Runs with r2SCAN in VASP 6.6.1 determine at which pressure the change in volume per atom of HfSiO4 (I4_1md) comes to -2.727 %, within 0.400 %. Runs are possible only at the following settings: 5, 10, 15 and 20 GPa.

A first run at 20 GPa yields -6.840 %. Run one, at the limit of the range, gave too low a value, which leaves the settings on one side. Of these, 10 GPa is next and yields -3.774 %. The last two runs, joined by a straight line, put the target at about 6.6 GPa. The run at 5 GPa, nearest available, gives -1.996 %. No available setting gives -2.727 % within the tolerance. It falls between the results for 5 GPa and 10 GPa, and the closer of these is 5 GPa, with -1.996 %. Linear interpolation suggests about 7.1 GPa.